Calculations with PET-OMat-S, run in UPET 0.3.1, are used to find the biaxial strain in the (0001) plane that gives Fe3Ni3Pt (R3m) a volume per atom of 12.152 Å³ within 0.040 Å³. Runs may be made at -2.4, -1.2, 0, +1.2 and +2.4 %. No other settings are possible.

A first run is made at -1.2 %. It gives 11.861 Å³.

As stretching a crystal usually gives it more volume, and the present result is too low, the setting 0 % lies on the appropriate side. Its run gives 12.133 Å³.

This agrees with the target of 12.152 Å³ within the tolerance. The search stops.